Calculations with HSE06+D3 in VASP serve to find the share of S replaced by Se that brings the density of P2S3 (P2_1/c) to 3.009 g/cm³, to within 0.080 g/cm³. Calculations are available only at 0, 16.7, 50, 91.7 and 100 %, so the answer must be chosen from these settings.

Starting at 16.7 % gives 2.461 g/cm³. The value is below the target. As a single point gives no direction, the next run is at 0 %, which yields 2.188 g/cm³. A straight line through the last two runs reaches the target near 50.2 %. The nearest available setting, 50 %, gives 2.975 g/cm³. This meets the target of 3.009 g/cm³ within the tolerance, and no further runs are needed.